## A target ionisation energy among films that contain selenium

Which of 11 films that contain selenium has an ionisation energy of 6.693 eV? A deviation of up to 0.080 eV is accepted. The ionisation energy is computed with PBE in CP2K, for one crystal after another. The structures used here come from a prior relaxation with PBEsol. The following table lists the band gap of each candidate. These values come from earlier calculations.

| candidate | crystal structure | film | band gap (eV) |
|---|---|---|---|
| Zn2SeS(11-20) | R3m | 7.8 Å | 2.2 |
| CuAgSnSe3(010) | Cm | 6.2 Å | 0.2 |
| Zn5Te4Se(100) | I-4 | 14.2 Å | 1.2 |
| GaCuTeSe(010) | Cc | 12.3 Å | 0.9 |
| Cs2NbCuSe4(100) | Fddd | 5.7 Å | 0.2 |
| Cd5HgTe3Se3(010) | Cm | 6.7 Å | 1.3 |
| Ge4SnTe3Se2(010) | Cm | 8.2 Å | 0.6 |
| Cs2Pt3Se2S2(110) | Fmm2 | 5.6 Å | 0.3 |
| Pb6TeSe2S3(100) | C2/m | 12.8 Å | 0.9 |
| Sn4PbSe5(110) | I4/mmm | 9.0 Å | 0.2 |
| Mg5Se2S3(010) | Cm | 4.1 Å | 3.4 |

Among films that contain selenium, a larger band gap mostly goes with a higher ionisation energy. The search uses this to choose the next candidate.

1. Candidate one is Pb6TeSe2S3(100). It yields 4.421 eV.
2. The value falls short of the target. A crystal with a larger band gap is chosen next: Zn2SeS(11-20), at 2.2 eV. It gives 5.856 eV.
3. The target is higher than this result. The next choice is Mg5Se2S3(010), whose band gap is larger, at 3.4 eV. It gives 6.653 eV.

The calculation for Mg5Se2S3(010) yields 6.653 eV, which satisfies the target. No further candidates are needed. The search used three runs.